**Finding the biaxial strain in the (001) plane at which H2O (I4_1/amd) reaches a given band gap**

At which biaxial strain in the (001) plane does the band gap of H2O (I4_1/amd) come to 5.311 eV, to within 0.006 eV? We answer this question with PBE+D3(BJ) calculations in Quantum ESPRESSO 7.5. Calculations are available only at the following settings: -1, -0.5, 0, +0.5 and +1 %.

A first calculation at 0 % gives a value of 5.285 eV. The result lies below the target. To learn in which direction to move, we make a second run at +1 % and obtain 5.228 eV.

Drawing a straight line through the two most recent points, we expect the target at roughly -0.46 %. The closest setting we can use is -0.5 %. It gives 5.314 eV. The result is within the tolerance, so the target of 5.311 eV is met and no further runs are needed.